The goal is to find, among 10 crystals of three elements, one with a band gap of 0.4 eV to within 0.1 eV. We compute the band gap candidate by candidate, using HSE06+D3 in VASP 6.6.1. The table below lists the mean nearest-neighbour distance of each candidate, known from earlier calculations.

```
candidate  structure  mean nearest-neighbour distance (Å)
H4C8N            P-1                                1.168
MgAl2Se4        R-3m                                2.387
H27C17S          P-1                                1.127
CdH6C2        P2_1/c                                1.208
AuCN             R3m                                1.413
Sb2Te2Se        C2/m                                2.907
Cu2GeCl6         R-3                                2.262
Al2SeS            Cm                                2.352
C4S3Cl4          P-1                                1.645
WSeS           P-3m1                                2.434
```

Here is what guides the choice: among crystals of three elements, a larger mean nearest-neighbour distance mostly goes with a smaller band gap, going by earlier results.

The first candidate is C4S3Cl4, and it gives 3.2 eV.

The result exceeds the target, and the search turns to a larger mean nearest-neighbour distance. The choice is Sb2Te2Se, at 2.907 Å, which yields 0.4 eV.

So this is the crystal we were looking for.